At what strain along [001] under uniaxial stress does the mean nearest-neighbour distance of ScN (rock salt) come to 2.2589 Å, give or take 0.0007 Å? This search answers the question with RPBE calculations run in SIESTA 5.4.2. Runs are available at 0, +1, +2 and +3 % and at no other settings.

A first calculation at 0 % returns 2.2725 Å.
With the first run at a limit of the range and its value too high, the remaining choices all lie on one side. The run at +2 % yields 2.2626 Å.
Drawing a straight line through the last two points puts the target near +2.7 %. We run the closest available setting, +3 %, and obtain 2.2585 Å.
That is within the tolerance, and the search stops here, after three runs in total.